Target: a density of 3.50 g/cm³ for Cs2TaCl6 (Fm-3m), give or take 0.03 g/cm³. The setting to find is the share of Cs replaced by K. Calculations are done with PET-OMat-S in UPET. The available settings are 0, 25, 50, 75 and 100 %. There are no runs at any other setting.

At 100 %, the result is 3.03 g/cm³.

We started at one end of the settings and landed too low. So the search continues on the only side left, with 75 %, giving 3.19 g/cm³.

On a straight line through the last two results, the target sits at about 27 %. At 25 %, the nearest setting, we get 3.50 g/cm³.

This lies within the tolerance of the target, and the search is done.